### A target Debye temperature among crystals of space group I4mm

Problem: which of 15 crystals of space group I4mm has a Debye temperature of 632.0 K, within 20.0 K? The Debye temperature is calculated with PBEsol in the unnamed plane-wave code, one candidate at a time. The mean atomic mass is already known for each candidate and is listed below.

```
candidate	mean atomic mass (u)
SrPdGe3	82
BaTa2Al2Pb3O12	68
Ta4CrRu3N4	95
BaPdSiGe2	83
Ti2VCN2	31
Nb2V2Si4As3P	55
AlNiPt	94
BaCa3Sb2O	74
BaSr3Sb2O	94
BaZn3Ga	81
TaNbMoC3	68
VSiGe	51
Nb2VCN2	46
BaCuSn3	111
YScInN3	48
```

Among crystals of space group I4mm, a higher mean atomic mass has mostly gone with a lower Debye temperature in earlier results. The search uses this as a guide.

1. First candidate: BaTa2Al2Pb3O12, with 494.5 K.
2. Since the value is below the target, we move to a lower mean atomic mass and take Nb2V2Si4As3P, whose mean atomic mass is 55 u. The result is 567.6 K.
3. The linear estimate from the last two results is a mean atomic mass of about 44 u. The closest remaining candidate is Nb2VCN2, at 46 u, which gives 710.3 K.
4. From the last two results, a straight line places the target near a mean atomic mass of 51 u. Nearest among those left: VSiGe (51 u). Result: 623.2 K.

This crystal meets the target 632.0 K within the tolerance, so it is the one sought. The search ends after four runs.